The question addressed is which of 14 crystals that contain aluminium has a minimum direct gap of 1.960 eV, within 0.100 eV. The minimum direct gap is calculated one candidate at a time with MS2 in GPAW. All calculations were performed on structures previously relaxed with r2SCAN. For all candidates, the mean atomic mass is known in advance. The values are given in the following table.

```
candidate    structure  mean atomic mass (u)
Al2SbP            P3m1                 51.67
SrHfAl2O6       P4/mmm                 41.61
AlInAsP           P3m1                 61.92
AlGaBN3           P3m1                 24.92
Al8AsP7             Cm                 31.72
Al3Ga3As2P4       Pmm2                 46.99
Sc2AlIn3N6        Amm2                 45.45
Al2AsP            P3m1                 39.96
AlGaCu2O4         C2/m                 35.97
Al2InBP4          P3m1                 37.94
AlN           P4_2/mnm                 20.49
Zr2Al2O7          C2/m                 31.67
Al2GaAs3          Imm2                 58.08
AlIn2As3            Pm                 80.23
```

Earlier results for crystals that contain aluminium show that those with a higher mean atomic mass mostly have a smaller minimum direct gap. This trend is used to guide the choice of candidates.

A first calculation was made for Al2InBP4, giving 0.638 eV. Since the result was too low, AlN was chosen next for its lower mean atomic mass of 20.49 u. A value of 4.232 eV was obtained. Drawing a straight line through the last two results gives a mean atomic mass of about 31.52 u for the target. Among those left, Zr2Al2O7 (31.67 u) is nearest, and it yielded 3.945 eV. Since the result was too high, AlGaCu2O4 was chosen next for its higher mean atomic mass of 35.97 u. A value of 1.503 eV was obtained. The linear estimate based on the last two results is a mean atomic mass of about 35.17 u. Since Al8AsP7, with 31.72 u, comes nearest among the remaining candidates, it was chosen, and 1.928 eV was found. With this result, the crystal sought is identified, and the search is stopped.